At which strain along [0001] under uniaxial stress does the maximum zone-centre phonon frequency without LO shift of In2AsP (R3m) come to 308.4 cm⁻¹, within 0.4 cm⁻¹? Calculations with r2SCAN in VASP answer this. Runs are possible at -1, -0.5, 0, +0.5 and +1 % only.

Starting at -0.5 %, the calculation gives 306.7 cm⁻¹.

Too low so far. Since one run cannot show the direction, the search tries +0.5 % next, which gives 302.4 cm⁻¹.

A straight line through the two latest results meets the target near -0.90 %. The closest available setting is -1 %, which gives 308.7 cm⁻¹.

This meets the target of 308.4 cm⁻¹ within the tolerance, so no further run follows.